### Selecting from crystals of three elements by their minimum direct gaps

The aim of this search is to find which of 10 crystals of three elements has a minimum direct gap of 0.88 eV, within 0.04 eV. The minimum direct gap is calculated with PBEsol+D3(BJ) in Quantum ESPRESSO 7.5 for one candidate at a time. All structures entering these calculations had previously been relaxed with r2SCAN+D3(BJ).

The following table gives the mean atomic mass of each candidate, which is known beforehand.

```
candidate  structure  mean atomic mass (u)
GePBr         P6_3mc                    61
GaInSe2          R3m                    86
SbTeI         P2_1/c                   125
Sn2SeS3           Cm                    69
MgCd2Cl6       P-31m                    51
Sb2Te2Se         R3m                   116
Sb2TeSe2        R-3m                   106
Ga4Se3S           Cm                    68
SiSeS           P3m1                    46
AuTeI         P2_1/c                   150
```

For crystals of three elements, it is known from earlier results that the mean atomic mass and the minimum direct gap mostly move in opposite directions: those with a higher mean atomic mass tend to have a smaller minimum direct gap. This served as a guide in choosing.

Starting with SiSeS, the calculated minimum direct gap is 1.39 eV.

As this is above the target, the next candidate is GePBr, whose mean atomic mass of 61 u is higher. Its calculation yields 0.90 eV.

This value meets the target within the tolerance, so this crystal is the one being looked for.